# Share of Mg replaced by Zn as a control parameter for the lattice parameter c of Mg3CoF8 (C2/m)

The question addressed here is the share of Mg replaced by Zn needed for the lattice parameter c of Mg3CoF8 (C2/m) to reach 4.6486 Å within 0.0020 Å. It is answered by PBEsol calculations run in Quantum ESPRESSO 7.5. Calculations are available only at 0, 33.3, 66.7 and 100 %.

The search starts at 66.7 %, where the result is 4.6805 Å. This is too high, and a single run does not show which direction lowers it, so a second run is made at 33.3 %. It gives 4.6677 Å. The result approached the target but did not reach it. A further step to 0 % gives 4.6487 Å. This lies within the tolerance, and the search ends after three runs.